# Screening crystals that contain tantalum for a chosen Debye temperature

This part of the report searches 12 crystals that contain tantalum for one with a Debye temperature of 431 K, within 20 K, and the Debye temperature of each candidate is calculated in turn with SevenNet-l3i5 in SevenNet 0.13.0.

The mean nearest-neighbour distance of each candidate is already known from earlier calculations and is listed in the table below.

```
candidate            mean nearest-neighbour distance (Å)
ScTaO4 (Pc)                                         1.99
Ta2Nb2CrN5 (C2/m)                                   2.10
TaWC (R3m)                                          2.14
TaNbC2 (P4/mmm)                                     2.25
ScZrTaO6 (P4_2nm)                                   2.03
Ta2Br (C2/m)                                        2.77
TaO2 (Pa-3)                                         2.08
Ta2Al3C4 (P6_3/mmc)                                 2.06
Ta6Nb (C2/m)                                        2.87
Sc2TaNbRu4 (P4/mmm)                                 2.76
BaTaNO2 (P4/mmm)                                    2.24
TaIr2MoSi2 (Pmc2_1)                                 2.47
```

For crystals that contain tantalum, earlier results indicate that a larger mean nearest-neighbour distance usually goes together with a lower Debye temperature. This helped in deciding which candidate to try. The first candidate is TaIr2MoSi2, whose Debye temperature comes out as 285 K. The value is below the target, so the search moves to a candidate with a smaller mean nearest-neighbour distance. This is TaWC, whose mean nearest-neighbour distance is 2.14 Å, and it gives 273 K. The value for TaWC moved away from the target instead of toward it, so the mean nearest-neighbour distance is not the whole story, and further candidates were tried. Since the result is too low, I chose a crystal with a smaller mean nearest-neighbour distance next, namely ScTaO4 (1.99 Å), and it gives 450 K. Since this result lies within the tolerance, this crystal is the one being looked for, and the search was complete after three runs.